The task is to find the biaxial strain in the (001) plane at which BaSrZrSnO6 (F-43m) has a density of 6.585 g/cm³, within 0.020 g/cm³. For this, calculations are made with LDA in GPAW. The choice of settings is limited, since a run can be set up only at -2, -1, 0, +1 and +2 %.

To begin with, a calculation is made at -2 %. It gives 6.691 g/cm³. So far the result is too high. It is known that stretching a crystal usually lowers its density. Accordingly, -1 % is tried next, and 6.597 g/cm³ is obtained. The required accuracy has been reached, and the search is finished with two runs.